# Screening point defects in crystals that contain oxygen for a target substitution energy

This entry follows a search through 13 point defects in crystals that contain oxygen for a substitution energy of −1.2 eV, within 0.2 eV. Each candidate is calculated in turn with PBEsol, using VASP. The table below lists the change in volume per atom of each candidate, as found in earlier calculations.

| candidate | crystal structure | defect | change in volume (%) |
|---|---|---|---|
| La2O3 | P-3m1 | Y-doped, cell of 30 atoms | −1.43 |
| Cu7AgO4 | P2/m | P-doped, cell of 24 atoms | 3.90 |
| Ba2ZnTeO6 | Fm-3m | Rb-doped, cell of 30 atoms | 0.27 |
| ZrZnO3 | R3c | In-doped, cell of 40 atoms | 2.25 |
| BiVO4 | I4_1/amd | Si-doped, cell of 36 atoms | −2.00 |
| ScAlO3 | R3c | Sn-doped, cell of 40 atoms | 4.21 |
| HfTi3O8 | C222 | S-doped, cell of 36 atoms | 1.89 |
| K2V2MnO7 | P-42_1m | Ti-doped, cell of 24 atoms | 0.88 |
| NaNO2 | Imm2 | Zr-doped, cell of 32 atoms | −4.77 |
| Cu2O | P4_2/nnm | F-doped, +0.8% biaxial strain in the (001) plane, cell of 24 atoms | 2.68 |
| ZrHfO4 | Pc | La-doped, cell of 24 atoms | 4.86 |
| Mg2TiSiO6 | R3 | Ga-doped, cell of 40 atoms | 2.46 |
| LaVO4 | P2_1/c | W-doped, cell of 24 atoms | 1.27 |

Among point defects in crystals that contain oxygen, a larger change in volume per atom has mostly gone with a higher substitution energy in earlier results, and the search uses that as a guide.

Starting with In-doped ZrZnO3, we get 1.8 eV. Too high. We move to a smaller change in volume per atom and try Y-doped La2O3 (−1.43 %), which gives −0.1 eV. Since that is too high, we pick Si-doped BiVO4, whose change in volume per atom is smaller at −2.00 %. Its result is −0.3 eV. That is too high, so next comes a crystal with a smaller change in volume per atom: Zr-doped NaNO2, at −4.77 %. It gives −1.3 eV. This is the crystal the search was after, found after four runs.